Screening crystals of space group Pnma for a given Sommerfeld coefficient

Target: a Sommerfeld coefficient of 1.3 mJ/(K²·mol of atoms), within 0.1 mJ/(K²·mol of atoms). Candidates: 10 crystals of space group Pnma. Method: PBEsol+DMFT in w2dynamics 1.1.5 on the bands of Quantum ESPRESSO 7.5, one candidate per run. The crystal structures were relaxed beforehand with r2SCAN. The calculations assume a paramagnet at 600 K. From earlier calculations, the quasiparticle mass enhancement is known for each candidate. The values are:

```
candidate  mass enhancement
Co2B                   1.61
MoAs                   1.14
CoSi                   1.43
CaVO3                  1.69
LaTiO3                 1.79
RuSi                   1.15
TiSi                   1.14
PdSi                   1.01
TiGe                   1.16
Al2Ru                  1.11
```

Earlier results for crystals of space group Pnma show that those with a larger quasiparticle mass enhancement mostly have a larger Sommerfeld coefficient. This guides the choice of candidates.

The first candidate is Co2B. Its Sommerfeld coefficient comes out as 6.1 mJ/(K²·mol of atoms). The value is too high. The candidate PdSi has a smaller quasiparticle mass enhancement, 1.01, and its result is 0.6 mJ/(K²·mol of atoms). By a linear estimate, the target corresponds to a quasiparticle mass enhancement of about 1.09. Among the remaining crystals, Al2Ru at 1.11 is closest. It gives 1.3 mJ/(K²·mol of atoms). The crystal meets the criterion, so no further candidate is needed. Total: three runs.